At which biaxial strain in the (0001) plane does the band gap of LaYH6O6 (P-6) come to 3.77 eV, within 0.01 eV? I tried to answer this with PBE calculations in GPAW 26.7.0. The atomic positions and cells had been relaxed with r2SCAN before I ran these calculations. Only the following settings could be computed: -2.4, -1.2, 0, +1.2 and +2.4 %.

I began with 0 %, which gives 3.81 eV.

The value is above the target. With only one point I cannot yet tell the direction, so my second run is at +2.4 %, giving 3.77 eV. Since this is within the tolerance, there was no need for another run.